## Screening crystals that contain phosphorus for a target minimum direct gap

Calculations with LMBJ in VASP are run on 10 crystals that contain phosphorus in turn. The aim is a minimum direct gap of 1.500 eV. The tolerance is 0.070 eV. The crystal structures were relaxed beforehand with r2SCAN.

The following table lists the mean atomic mass of the candidates, which is already known.

```json
[
  {"candidate": "Ga3As2P", "structure": "I-4m2", "mean atomic mass (u)": 65.00},
  {"candidate": "AlGaInP3", "structure": "Imm2", "mean atomic mass (u)": 50.74},
  {"candidate": "BaSrZnP2", "structure": "Cmc2_1", "mean atomic mass (u)": 70.46},
  {"candidate": "GaAlP2", "structure": "Pmn2_1", "mean atomic mass (u)": 39.66},
  {"candidate": "BaSrHgP2", "structure": "Cmc2_1", "mean atomic mass (u)": 97.50},
  {"candidate": "LiZnP", "structure": "half-Heusler", "mean atomic mass (u)": 34.43},
  {"candidate": "AlGa2AsP2", "structure": "Imm2", "mean atomic mass (u)": 50.55},
  {"candidate": "BaHfP2O8", "structure": "P-3m1", "mean atomic mass (u)": 42.15},
  {"candidate": "Al3As2P", "structure": "I-4m2", "mean atomic mass (u)": 43.63},
  {"candidate": "In3As2P", "structure": "I-4m2", "mean atomic mass (u)": 87.55}
]
```

For crystals that contain phosphorus, earlier results show a trend. Where the mean atomic mass is higher, the minimum direct gap is mostly smaller. The choice of candidates follows this trend.

The search starts with BaHfP2O8. The result is 6.572 eV. Since the value is too high, the next crystal needs a higher mean atomic mass. BaSrHgP2 has a mean atomic mass of 97.50 u. Its calculated value is 1.022 eV. A straight line through the last two results puts the target at a mean atomic mass of about 92.73 u. Among the remaining candidates, In3As2P comes nearest, at 87.55 u. It gives 0.826 eV. In3As2P breaks the expected tendency. Its result is further from the target than before. The mean atomic mass is therefore not the only factor. Since the value is too low, the next crystal needs a lower mean atomic mass. BaSrZnP2 has a mean atomic mass of 70.46 u. Its calculated value is 1.479 eV. This crystal is the one that was looked for. The search ends here.